Target: a volume per atom of 12.156 Å³ for ZrHfC2 (P4/mmm), within 0.020 Å³. To get there, the strain along [100] under uniaxial stress is changed and each run is calculated in VASP 6.6.1 with LDA. The available settings are -4.5, -3, -1.5 and 0 %, and no others can be run.

The first setting tried is 0 %, which gives 12.271 Å³. Stretching a crystal usually gives it more volume. With the value too high, that points to −3 % as the next setting. Result: 12.063 Å³. A straight line through the last two runs reaches the target at about −1.7 %. The nearest available setting is −1.5 %, which gives 12.167 Å³. That is within the tolerance of the target, so the search stops here.